Which of these 12 crystals of three elements has a density of 4.52 g/cm³, give or take 0.10 g/cm³? We work through them one by one with rev-vdW-DF2 runs in VASP 6.6.1.

We already have the mean atomic mass for all candidates, listed here:

```
candidate	mean atomic mass (u)
Bi4Sb2Se3 (P-3m1)	146.26
CrMoS4 (P-6m2)	46.03
ReSnS4 (P-6m2)	72.19
Mo2SeS3 (C2/m)	61.18
Al2CuAg (P4mm)	56.34
AlGeTe3 (P-31m)	96.48
W3TeS5 (Cm)	93.27
ZrGeTe4 (Cmc2_1)	112.38
Al2PI (P-6m2)	52.96
MoSn2Se6 (R-3)	89.69
In2SbBr (P-6m2)	107.83
GaIn7S8 (Cm)	70.62
```

In earlier results for crystals of three elements, those with a higher mean atomic mass mostly showed a higher density. So we lean on the mean atomic mass when choosing.

1. We started with Bi4Sb2Se3. Its density comes out at 8.01 g/cm³.
2. The last result is above the target, so the search moves to a lower mean atomic mass. ReSnS4, with 72.19 u, gives 5.96 g/cm³.
3. Too high, so we chose CrMoS4, with a lower mean atomic mass of 46.03 u. It gives 4.51 g/cm³.

This is the crystal we were looking for, found after three runs.